## The volume per atom of crystals that contain indium and a search for a target value

Here we search 11 crystals that contain indium for a volume per atom of 12.6 Å³. The tolerance is 0.9 Å³. We calculate one candidate after the other with PBE in VASP 6.6.1.

The mean atomic mass is already known for every candidate. Here it is:

| candidate | structure | mean atomic mass (u) |
|---|---|---|
| AlIn5P6 | P-4m2 | 66 |
| In6Sb5P | P-4m2 | 111 |
| HfZnIn2O6 | R-3 | 57 |
| Sc2In3N5 | R-3m | 50 |
| AlIn7As2P6 | C2 | 73 |
| Sc2Zr2GaIn | P-6m2 | 76 |
| In5BN6 | Pmm2 | 56 |
| GaIn2Sb3 | C222_1 | 111 |
| In2TeC | R3m | 92 |
| Ca6InAu | C2/m | 69 |
| GaInAs2 | Pmc2_1 | 84 |

We can lean on earlier results for crystals that contain indium. In those, crystals with a higher mean atomic mass mostly had a larger volume per atom. The choice follows this trend.

First up is AlIn7As2P6, with a volume per atom of 26.4 Å³. That is too high. So next we pick a crystal with a lower mean atomic mass: In5BN6, at 56 u. It gives 14.2 Å³. This is too high, so we go to a crystal with a lower mean atomic mass. That is Sc2In3N5, with 50 u. Its result is 12.4 Å³. So the search ends here, after three runs. This is the crystal we wanted.